We have 13 bismuth-doped crystals and want one whose substitution energy is 1.40 eV, plus or minus 0.30 eV. One candidate at a time, we calculate it with PET-MAD-S 1.6 in UPET 0.3.1.

We can start from what earlier calculations tell us, namely the change in volume per atom of each candidate:

| candidate | crystal structure | defect | change in volume (%) |
|---|---|---|---|
| Mg2MoN2Cl | P-6m2 | Bi-doped, cell of 24 atoms | 6.78 |
| BaYAgTe3 | Cmcm | Bi-doped, cell of 36 atoms | 0.18 |
| SiGe2Sn3 | P3m1 | Bi-doped, cell of 24 atoms | 1.52 |
| SiGe | Pmma | Bi-doped, cell of 32 atoms | 2.41 |
| Hf4TiC2N3 | R3m | Bi-doped, cell of 30 atoms | 2.42 |
| ZnCd2HgTe4 | I-4 | Bi-doped, cell of 32 atoms | 1.85 |
| Ge3Sn | P3m1 | Bi-doped, cell of 36 atoms | 2.29 |
| AuPdSn8 | C222 | Bi-doped, cell of 30 atoms | 0.79 |
| GeSn3O8 | Pmmm | Bi-doped, cell of 24 atoms | 2.93 |
| Cu3SbSe4 | I-42m | Bi-doped, cell of 32 atoms | 0.90 |
| SiGe3Sn2 | P3m1 | Bi-doped, cell of 36 atoms | 0.99 |
| HfSiO4 | I4_1/amd | Bi-doped, cell of 36 atoms | 2.18 |
| LaNiAuSn2 | Cmme | Bi-doped, cell of 30 atoms | 0.84 |

Among bismuth-doped crystals, a larger change in volume per atom has mostly gone with a higher substitution energy in earlier results, so we can use the change in volume per atom as a guide.

Let's begin with Bi-doped Ge3Sn. Its substitution energy is 0.84 eV.

Too low. We go to a larger change in volume per atom and take Bi-doped Hf4TiC2N3, whose change in volume per atom is 2.42 %. That gives 7.69 eV.

The value is above the target, so we move to Bi-doped SiGe, with its smaller change in volume per atom of 2.41 %. It gives 1.43 eV.

This result falls within the tolerance, which makes this crystal the one being looked for.